Screening of crystals of two elements for a target transverse speed of sound

The task is to find which of 12 crystals of two elements has a transverse speed of sound of 7.6 km/s, within 0.2 km/s. The transverse speed of sound is calculated for one candidate at a time with PBEsol+D3(BJ) in SIESTA.

Candidates and their known mean atomic masses:

| candidate | structure | mean atomic mass (u) |
|---|---|---|
| MgO | rock salt | 20.2 |
| SiC | zinc blende | 20.0 |
| ZnSe | zinc blende | 72.2 |
| GaSb | zinc blende | 95.7 |
| HgS | zinc blende | 116.3 |
| NaBr | rock salt | 51.4 |
| GeO2 | rutile | 34.9 |
| NaCl | rock salt | 29.2 |
| SiO2 | rutile | 20.0 |
| MgSe | zinc blende | 51.6 |
| GaN | wurtzite | 41.9 |
| MgSe | rock salt | 51.6 |

In earlier results for crystals of two elements, mean atomic mass and transverse speed of sound mostly change in opposite directions. Candidates are chosen accordingly.

For GaSb, the first candidate, the calculated transverse speed of sound is 2.4 km/s.

Too low. Moving to a lower mean atomic mass, the next run is MgO (mean atomic mass 20.2 u), with a result of 6.3 km/s.

Since the value is below the target, SiC is chosen next for its lower mean atomic mass of 20.0 u. It yields 7.6 km/s.

Result: SiC, with 7.6 km/s. The target of 7.6 km/s is met after three runs.